Finding the pressure that gives YNbO4 (I-4m2) the wanted band gap

For YNbO4 (I-4m2), we search for the pressure that gives a band gap of 1.99 eV within 0.01 eV, calculating each setting with PBEsol in VASP. Keep in mind that calculations are available only at 0, 4, 8 and 12 GPa, so the answer has to be one of these settings.

We start at 0 GPa and obtain 1.90 eV. A value that is too low at an extreme setting leaves only one direction open. Accordingly, 4 GPa was examined next, and it gave 1.94 eV.

A linear estimate from the last two points puts the target near 9.0 GPa. We take the closest setting, 8 GPa, and obtain 1.97 eV. From the last two runs, a linear estimate gives roughly 10.7 GPa. The closest available choice is 12 GPa, where we find 1.99 eV. This meets the target of 1.99 eV within the tolerance, so no further runs are needed.